Calculations with LAK in VASP 6.6.1 were used to find the biaxial strain in its plane giving Sb2TeSe2 (single layer) a film height of 6.957 Å, within 0.010 Å. No runs were possible between or beyond the listed settings, which were -1.5, 0, +1.5 and +3 %.

The search began at 0 %, which gave 7.055 Å. The value was too high. With only one run, the direction was unknown, so a second run followed at -1.5 %, giving 7.153 Å.

The last two runs, joined by a straight line, met the target near +1.5 %. The next run used +1.5 %, as near as was available, and gave 6.962 Å. The value lay within the tolerance, which ended the search.